The question is at which share of Ga replaced by In the lattice parameter b of GaAlN2 (P3m1) reaches 3.266 Å. A tolerance of 0.008 Å is allowed. Calculations with r2SCAN in VASP 6.6.1 answer it. We can run the calculation at 0, 25, 50, 75 and 100 %, and at no other setting.

First run: at 25 %, the value is 3.185 Å.

Too low. A single run cannot show the direction. The next run is at 75 %. It yields 3.270 Å.

This matches the target of 3.266 Å within the tolerance. The search ends after two runs.

An interpolation between the runs puts exactly 3.266 Å at about 72.6 %.